# Search over biaxial strain in the (11-20) plane for a chosen in-plane stress of Al3Sb2As (P3m1)

We want the biaxial strain in the (11-20) plane at which Al3Sb2As (P3m1) has an in-plane stress of -3.75 GPa, to within 0.40 GPa. To find it we run PET-MAD-S 1.6+D3(BJ) in UPET 0.3.1 at several settings. The setup allows runs at -3, -1.5, +1.5 and +3 % and at nothing in between.

We start at -1.5 % and get -1.83 GPa.

The current result is too high. It helps to recall that more stretching needs more tensile stress. Following that, we moved to -3 %, with a result of -3.72 GPa. That is close enough to -3.75 GPa to count, so the search ends after two runs.